Using PBEsol in GPAW 26.7.0, I searched for the thickness of a film with (110) faces at which the minimum direct gap of ZnTe (zinc blende) equals 1.81 eV, within a tolerance of 0.02 eV. All structures had first been relaxed with PBE, and the calculations were made on those. As it stands, we can compute results at 4.4, 6.5, 8.7 and 10.9 Å and at no other settings.

The starting point was 10.9 Å, where the result was 1.61 eV. 8.7 Å was tried next, because the first run, made at the end of the range of settings, gave a value that was too low and left candidates on one side only. It gave 1.77 eV. Since the last step helped but did not go far enough, I continued to 4.4 Å, which gave 2.52 eV. The results at 4.4 Å and 8.7 Å bracket the target. The next run, at 6.5 Å between them, gave 1.82 eV. With this result the target is met within the tolerance, after four runs.